The task is to find, among 9 crystals that contain oxygen, one with a volume per atom of 10.3 Å³ within 0.2 Å³. Candidates are calculated one by one with PBE0 in the unnamed plane-wave code.

The mean atomic mass of each candidate is already known:

<table>
<tr><th>candidate</th><th>structure</th><th>mean atomic mass (u)</th></tr>
<tr><td>Hf3TiO8</td><td>Immm</td><td>59.3</td></tr>
<tr><td>Bi2SeO2</td><td>I4/mmm</td><td>105.8</td></tr>
<tr><td>TiO2</td><td>I4_1/amd</td><td>26.6</td></tr>
<tr><td>HfTiO4</td><td>I4_1md</td><td>48.4</td></tr>
<tr><td>CdO</td><td>R3m</td><td>64.2</td></tr>
<tr><td>HfO2</td><td>rutile</td><td>70.2</td></tr>
<tr><td>TiO2</td><td>rutile</td><td>26.6</td></tr>
<tr><td>Ta2O5</td><td>C2/c</td><td>63.1</td></tr>
<tr><td>V2O5</td><td>C2/c</td><td>26.0</td></tr>
</table>

Earlier results for crystals that contain oxygen show that those with a higher mean atomic mass mostly have a larger volume per atom. This guides the choice among the candidates. Starting with Bi2SeO2, the result is 18.4 Å³. The value is too high. With a lower mean atomic mass of 26.6 u, TiO2 (I4_1/amd) is next and gives 11.3 Å³. Since the value lies above the target, V2O5 is chosen next for its lower mean atomic mass of 26.0 u. It yields 10.2 Å³. The result lies within the tolerance, so this crystal is the one sought. The search took three runs.